Screening crystals that contain fluorine for a chosen electronic permittivity

Among 13 crystals that contain fluorine, we are looking for one with an electronic permittivity of 2.296, within 0.040. We compute the electronic permittivity for one crystal after another, using PBEsol in Quantum ESPRESSO.

Each candidate's band gap is already known from earlier calculations, and the table collects them:

| candidate | band gap (eV) |
|---|---|
| NbTlF8 (Amm2) | 1.688 |
| Sr2ClF3 (R3m) | 5.896 |
| MgHF (half-Heusler) | 4.134 |
| SrCa2F6 (P-3m1) | 6.990 |
| NaAsF6 (R-3) | 5.099 |
| KClF4 (I4/mcm) | 3.459 |
| Ba3CdF8 (Pm-3m) | 4.559 |
| Cs2SnF6 (Fm-3m) | 5.718 |
| CsK3F4 (Pm-3m) | 5.056 |
| InF3 (ReO3 type) | 3.888 |
| NaLi2F3 (Immm) | 7.391 |
| ScTlF4 (P4/mmm) | 4.435 |
| KCdF3 (cubic perovskite) | 2.889 |

Earlier results for crystals that contain fluorine show that those with a larger band gap mostly have a lower electronic permittivity, and we use this to guide the choice. We begin with NaLi2F3. The calculation gives 2.001. This is below the target. The next crystal is Sr2ClF3, whose band gap of 5.896 eV is smaller. It gives 2.442. From the last two results, a straight line says we need a band gap of roughly 6.391 eV. Among the remaining crystals, SrCa2F6 is nearest with 6.990 eV. Its result is 2.306. This is the one, so we stop the search here.